At which biaxial strain in the (0001) plane does MgCdSn2O6 (R3) attain a strain normal to the plane of 1.748 %, within 0.200 %? SevenNet-l3i5 calculations in SevenNet address this. We considered exclusively the values -2, -1, +1 and +2 %.

Initially, at +2 %, the value is -1.642 %. Physical reasoning sets the next step: a crystal that is stretched in a plane usually gets thinner across it. As the value is too low, the search continues at +1 % and obtains -0.842 %. Linear estimation from the last two points suggests about -2.2 %, so -2 % is run next, yielding 1.767 %. Since this matches the target of 1.748 % within the tolerance, no further runs are needed.